Which of 13 crystals that contain gallium has a formation energy of -0.706 eV/atom, within 0.030 eV/atom? To answer this, the formation energy is computed for each candidate in turn, with PBE in VASP. Values of volume per atom from earlier calculations are available for all candidates and are given below.

| candidate | structure | volume per atom (Å³) |
|---|---|---|
| AlGa2Sb2N | P3m1 | 23.6 |
| Ga4Co | Im-3m | 17.3 |
| Al3Ga2N5 | R-3m | 9.0 |
| Ga4AsN3 | Cm | 14.4 |
| GaCuW2O8 | P2 | 11.1 |
| AlGa5As5P | Pm | 23.2 |
| GaIn2Au3Sb2 | Pmm2 | 25.2 |
| HoGa2Ni3 | P-62m | 15.0 |
| GaInSe3 | R-3c | 24.6 |
| AlGa3Sb4 | Cm | 30.1 |
| AlGa2InSbAs3 | P3m1 | 26.8 |
| Al3Ga2Sb2As3 | Cm | 26.2 |
| YGa2BN4 | Pm | 11.5 |

Among crystals that contain gallium, earlier calculations indicate that those with a larger volume per atom generally also have a higher formation energy, and the selection was made on this basis. The first candidate is AlGa2Sb2N, with a calculated formation energy of 0.090 eV/atom. This result is too high, so a crystal with a smaller volume per atom is taken next: YGa2BN4, with 11.5 Å³. It gives -0.580 eV/atom. A linear estimate based on the two most recent results suggests a volume per atom near 9.2 Å³. Calculated next is Al3Ga2N5, the nearest remaining at 9.0 Å³, giving -0.718 eV/atom. Its value lies within the tolerance, and it is thus the crystal sought.